Which of 15 crystals that contain nitrogen has a density of 3.301 g/cm³ within 0.300 g/cm³? To answer this, the density was calculated candidate by candidate using PET-OMAD-S in UPET. Each candidate is listed below with its mean atomic mass, which was available before the search.

```
candidate	structure	mean atomic mass (u)
Ga4PN3	P3m1	44
Hf3NbN4	Pm-3m	86
Y2ScInN4	R-3m	49
Ca3VN3	Cmcm	30
AlGa4P4N	R3m	44
Sr2ZnN2	I4/mmm	54
Ga2In3BN6	Amm2	48
V3In3N8	Pm	44
AlGa3P2N2	P3m1	41
Y3Sc2GaN6	P3m1	43
Sr2BrN	R-3m	67
HfNbN2	I4_1/amd	75
Al4P3N	P-43m	27
YScB4N6	Cm	22
AlInB2N4	R3m	27
```

Within crystals that contain nitrogen, earlier results link a higher mean atomic mass to a higher density in most cases. The candidates were chosen on this basis.

For Al4P3N, the first candidate, the calculated density is 2.564 g/cm³. The value lies below the target. AlGa3P2N2, whose mean atomic mass is higher at 41 u, was calculated next and gives 4.375 g/cm³. The linear estimate from the last two results is a mean atomic mass of about 33 u. The closest remaining candidate is Ca3VN3, with 30 u, and it yields 3.265 g/cm³. With this result within the tolerance, the search is complete. It required three runs.